The question is which of 11 crystals with the fluorite structure has a degree of spin polarisation near the Fermi level of 101.23 % within 3.00 %. To answer it, we calculate the degree of spin polarisation near the Fermi level with PBEsol in VASP, taking the candidates one by one. From earlier calculations we already know the volume per atom of each candidate, as listed in the following table.

```
candidate	volume per atom (Å³)
CoAg2	17.10
VO2	8.63
NiPt2	15.25
CoRu2	14.05
CoCu2	13.27
TbH2	11.58
MnAl2	16.64
PrO2	12.81
CrSi2	14.61
SmH2	13.43
CoNi2	12.33
```

Our choice is guided by earlier results for crystals with the fluorite structure, in which a larger volume per atom mostly went along with a lower degree of spin polarisation near the Fermi level.

For the first candidate, CrSi2, the degree of spin polarisation near the Fermi level comes to 13.80 %. To raise the result, a candidate with a smaller volume per atom is selected: VO2 (8.63 Å³), giving 100.00 %. That falls within the tolerance, so the search ends here with this crystal after two runs.